# CaSiO3 (cubic perovskite): reaching a target volume per atom by varying the pressure

This entry searches for the pressure at which CaSiO3 (cubic perovskite) has a volume per atom of 8.80 Å³, within 0.02 Å³. All runs use HSE06 in VASP. Runs are available only at 0, 3, 6 and 9 GPa.

The search starts at 3 GPa. The result is 8.99 Å³. The value is too high, and pressure lowers the volume per atom. So 6 GPa comes next. It gives 8.89 Å³. The last two runs, joined by a straight line, point to about 8.7 GPa. The closest available setting is 9 GPa, which gives 8.79 Å³. This meets the target of 8.80 Å³. No further runs.